**Biaxial strain in the (10-10) plane required for a given strain normal to the plane of ZrB2 (P6/mmm)**

The target is a strain normal to the plane of -0.17 % for ZrB2 (P6/mmm), to within 0.03 %. The setting varied is biaxial strain in the (10-10) plane, and each run uses PBEsol in the unnamed plane-wave code. Of all possible settings, only -1, -0.5, +0.5 and +1 % are covered by calculations.

A first calculation at -1 % returns 0.34 %.

Given that a crystal that is stretched in a plane usually gets thinner across it, and that the present result is too high, the search continues with -0.5 %. The value there is 0.17 %.

A straight line through the last two runs reaches the target at about +0.50 %. The nearest available setting is +0.5 %, which gives -0.16 %.

Here the result is close enough to -0.17 % to fall within the tolerance, which ends the search.